This section determines, by PBEsol calculations in VASP, the share of Zn replaced by Mg that brings the lattice parameter c of Zn2SiGeN4 (P2_1) to 6.429 Å with a tolerance of 0.010 Å. The available runs are restricted to 0, 25, 50, 75 and 100 %.

Run one is made at 25 % and gives 6.388 Å. Since the result falls short of the target and one run alone cannot indicate the direction, a second run at 0 % is made. This gives 6.329 Å. Fitting a straight line to the last two results puts the target at roughly 42 %. The closest setting that can be used is 50 %, and it gives 6.436 Å. The result is within tolerance, which concludes the search.